At what biaxial strain in the (001) plane does the mean nearest-neighbour distance of Co2NiB (Pnma) come to 2.0324 Å, within 0.0007 Å? Calculations with PET-OMat-S in UPET answer this. Values exist only at 0, +0.75, +1.5 and +2.25 %, with no intermediate settings.

The search starts at 0 %, with 2.0305 Å. With the current value too low, the search moves to +1.5 %, because stretching a crystal usually moves its atoms apart. This setting gives 2.0375 Å. A linear estimate places the target at about +0.41 %. The run at the nearest setting, +0.75 %, yields 2.0338 Å. The target of 2.0324 Å falls between the results of the neighbouring settings 0 % and +0.75 %, and the search ends without a setting that meets it. Linear interpolation suggests about +0.43 %. Of the two, +0.75 % is closer, with 2.0338 Å.

The table below gives every run in sequence.

| strain (%) | mean nearest-neighbour distance (Å) |
|---|---|
| 0 | 2.0305 |
| 1.5 | 2.0375 |
| 0.75 | 2.0338 |